The target is an electron affinity of 4.518 eV for PbBr2 (Cmce), within 0.006 eV, and the setting to find is the number of layers. The runs used rev-vdW-DF2 in VASP. Runs are possible only at 1, 2, 3 and 4 layers.

Run one, at 3 layers: 4.502 eV.

The value is too low. With only one run the direction is unknown, so I tried 1 layer, which gives 4.398 eV.

The last step went the wrong way, so the next run is at 4 layers, on the other side. It gives 4.517 eV.

That is within the tolerance of the target, so the search ends here.